This search aims to find which of 10 crystals that contain phosphorus reaches a shear modulus of 25.51 GPa, to within 4.00 GPa. The calculations use GFN1-xTB in tblite, one crystal after another. What earlier calculations tell us about the mean nearest-neighbour distance of the candidates is summarised in this table.

| candidate | mean nearest-neighbour distance (Å) |
|---|---|
| AlGa3InAs3P2 (Cm) | 2.43 |
| Al2AsP (Pmn2_1) | 2.38 |
| Al4Ga2AsP5 (Cm) | 2.40 |
| Al4In4P7N (Cm) | 2.35 |
| BP (R-3m) | 1.85 |
| Ga4SbP3 (Amm2) | 2.46 |
| Al3AsP2 (I-4m2) | 2.39 |
| In7AsP6 (Cm) | 2.59 |
| Al5InP6 (Cm) | 2.41 |
| B8P3N5 (Cm) | 1.67 |

In earlier calculations on crystals that contain phosphorus, a larger mean nearest-neighbour distance has mostly been accompanied by a lower shear modulus, which gives the search a sensible direction. The search starts with BP, which gives 125.20 GPa. That is too high, so the next candidate should have a larger mean nearest-neighbour distance: Al4In4P7N, with 2.35 Å. It gives 29.04 GPa. This result is close enough to the target of 25.51 GPa, which makes this crystal the one sought.